The target for Al3SbAs2 (I-4m2) is a minimum direct gap of 2.47 eV, within 0.01 eV. The setting to find is the biaxial strain in the (001) plane, and B3LYP calculations in PySCF 2.15.1 are used for it. The crystal structures were relaxed beforehand with PBE. Only a fixed set of settings can be run here: -2, -1, 0, +1 and +2 %.

The first run, at -2 %, gives 2.49 eV. We started at the end of the range, and the result came out too high. That leaves settings on one side only. Next is 0 %, which gives 2.44 eV. A straight line through the last two runs reaches the target at about -1.2 %. The nearest available setting is -1 %, which gives 2.47 eV. This meets the target, and we stop.